We search 12 films that contain gallium for a crystal with an ionisation energy of 4.950 eV, accepting deviations up to 0.050 eV. Each candidate is calculated separately with PBEsol in SIESTA 5.4.2. Earlier calculations provide the band gap for every candidate, and these values are collected in the table below.

```
candidate          crystal structure                    film  band gap (eV)
GaSb(110)                          –  9 Å, Sb at the surface            0.7
Al2GaAs2P(11-20)                P3m1                   7.9 Å            1.1
Sc3GaIn2N6(010)                 C2/m                  14.4 Å            0.7
GaInSbP(11-20)                  P3m1                   4.2 Å            1.6
AlGaSbP(11-20)                  P3m1                  12.3 Å            0.7
GaAlN2(010)                   Pmc2_1                  16.3 Å            2.4
AlGa4SbAs4(010)                   Cm                   4.1 Å            1.6
Al2GaSbAs2(11-20)               P3m1                   8.3 Å            0.9
Al2Ga2SiO8(001)                 C2/m                  14.9 Å            1.7
AlGa2AsP2(100)                 I-4m2                   5.9 Å            0.2
GaAlAs2(11-20)                   R3m                  10.1 Å            0.7
Ga3As2P(010)                    Imm2                  11.8 Å            1.0
```

In earlier results for films that contain gallium, those with a larger band gap have mostly shown a higher ionisation energy too, and the selection of candidates relies on this. As the first candidate we take AlGaSbP(11-20). Its ionisation energy comes out at 4.621 eV. Because the last result is too low, we move to Ga3As2P(010), whose band gap of 1.0 eV is larger. The calculation yields 4.982 eV. This lies within the tolerance around the target of 4.950 eV, so this crystal is the one sought, found after two runs.